Aim: find the strain along [0001] under uniaxial stress at which CoIr2Ru3 (P-3m1) has a mean nearest-neighbour distance of 2.593 Å (tolerance 0.001 Å). Method: PBEsol, run in GPAW 26.7.0. We are restricted to -1.5, -0.75, 0, +0.75 and +1.5 %. Any other setting cannot be run.

Run 1, at 0 %, gives 2.607 Å. As the value is too high and stretching a crystal usually moves its atoms apart, the search moves to -1.5 %. This gives 2.593 Å. This is close enough to 2.593 Å, so the search ends here, after two runs.